Calculations with WC in SIESTA are used to find the biaxial strain in the (100) plane at which the mean nearest-neighbour distance of NbO2 (C2/m) equals 1.9303 Å within 0.0005 Å. The available settings are -1.2, 0, +1.2 and +2.4 %. No other setting can be run.

At +2.4 %, the first calculation gives 1.9407 Å. It is known that stretching a crystal usually moves its atoms apart. Because the current value is too high, the next run used +1.2 % and obtained 1.9363 Å.

Drawing a straight line through the last two results puts the target near -0.4 %. The run at 0 %, the nearest setting, gives 1.9357 Å. That moved toward the target without reaching it, so the search goes on to -1.2 %, which gives 1.9301 Å. That result is within the tolerance, and the search stops after four runs.

All runs are collected in the following table in the order they were carried out.

```json
[
  {"strain (%)": 2.4, "mean nearest-neighbour distance (Å)": 1.9407},
  {"strain (%)": 1.2, "mean nearest-neighbour distance (Å)": 1.9363},
  {"strain (%)": 0, "mean nearest-neighbour distance (Å)": 1.9357},
  {"strain (%)": -1.2, "mean nearest-neighbour distance (Å)": 1.9301}
]
```